In this part we want to find the biaxial strain in the (001) plane at which the density of ZnO2 (Pa-3) reaches 5.21 g/cm³, within 0.01 g/cm³. To answer this we ran calculations with PET-OMat-S in UPET. The calculations could be done at 0, +1, +2 and +3 % only.

The run at 0 % comes out at 5.31 g/cm³. Our current value is too high. From physics we expect that stretching a crystal usually lowers its density. Following that, we chose +1 %, and it gave 5.26 g/cm³. The linear estimate from the last two runs is about +2.0 %. We used +2 %, the nearest available setting, which gives 5.21 g/cm³. That lies within the tolerance of the target, so no more runs are needed.